Biaxial strain in the (11-20) plane required for a target extinction coefficient at 589 nm of MoSe2 (P6_3/mmc)

Target: an extinction coefficient at 589 nm of 1.232 for MoSe2 (P6_3/mmc), within 0.005, set by biaxial strain in the (11-20) plane. Runs use LDA in Elk 10.4.9. Before these calculations, each structure was relaxed with HSE06+D3. Settings other than 0, +0.8, +1.6 and +2.4 % are not available.

The search begins at +1.6 %, giving 1.201. This is too low, and one run does not show which way to go, so a second run follows at +2.4 %. It gives 1.164. By a straight line through the last two results, the target lies at about +0.93 %. Run at the nearest setting, +0.8 %: 1.235. The target 1.232 is met within the tolerance, which ends the search after three runs.